Dependence of the lattice parameter a of HfNb2N3 (P2/m) on the pressure and choice of a working point

For HfNb2N3 (P2/m), the pressure is to be found at which the lattice parameter a comes to 5.4243 Å ± 0.0040 Å. Each setting is calculated with r2SCAN in VASP. Within this protocol, a run can be made at each of 0, 5, 10 and 15 GPa, and at no setting outside this list.

We begin at 0 GPa, which yields 5.4819 Å. The value so far is too high. Since pressure usually shortens the lattice parameters, the next run moves to 5 GPa, which gives 5.4509 Å. A straight line through the last two runs reaches the target at about 9.3 GPa. The nearest available setting is 10 GPa, which gives 5.4219 Å. With this the target of 5.4243 Å is met within the tolerance, and the search is complete.